Adjusting share of Pd replaced by Rh to reach a chosen density in Pd (fcc)

The task was to determine at which share of Pd replaced by Rh Pd (fcc) has a density of 12.35 g/cm³ to within 0.03 g/cm³. I answered it with PBEsol runs in Quantum ESPRESSO 7.5. My runs are restricted to a fixed set of settings, namely 0, 25, 50, 75 and 100 %.

The first run, at 100 %, gave 12.62 g/cm³. Because the first result was too high at the extreme setting, only one side of the range is left to search. I took 75 % next and obtained 12.49 g/cm³. A straight line through the last two runs reaches the target at about 48 %. The nearest available setting is 50 %, which gave 12.36 g/cm³. The result lies within the tolerance of the target, so no further runs are needed.